Locating a target bulk modulus among crystals that contain lithium

Which of 13 crystals that contain lithium has a bulk modulus of 95.1 GPa, within 4.0 GPa, was determined by calculating the bulk modulus of the candidates one by one with MACE-MPA-0 in MACE 0.3.16. Values of the volume per atom are available from earlier calculations for all candidates and are collected in the following table.

```
candidate,volume per atom (Å³)
LiAlO2 (P4/mmm),7.79
Li16Nb2P8O (R-3),16.05
LiGaPb2O6 (P-31m),12.36
LiInTe2 (Fd-3m),27.54
Li2ZnSnS4 (I-4),21.83
Li3ScMo2As2O14 (P-1),12.53
Li2TiAl (Heusler),14.63
Ca2LiOsO6 (Fm-3m),11.64
LiTiSnSbO6 (R3),12.27
Ca2LiReO6 (Fm-3m),11.65
LiTa2AgO6 (R3),11.91
Li6BiAs (P4/mmm),16.59
LiCuSi2 (Cmcm),15.68
```

For crystals that contain lithium, earlier results indicate that the bulk modulus is mostly lower when the volume per atom is larger. This relation was applied in selecting the candidates.

1. The search was started with Li3ScMo2As2O14, giving 66.9 GPa.
2. The value being below the target, the next candidate was LiAlO2, which has a smaller volume per atom (7.79 Å³). It gave 188.2 GPa.
3. A straight line through the last two results put the target at a volume per atom of about 11.43 Å³. Of the candidates left, Ca2LiOsO6 came nearest, at 11.64 Å³, and gave 97.1 GPa.

This crystal matches the target of 95.1 GPa within the tolerance and was accordingly taken as the result of the search.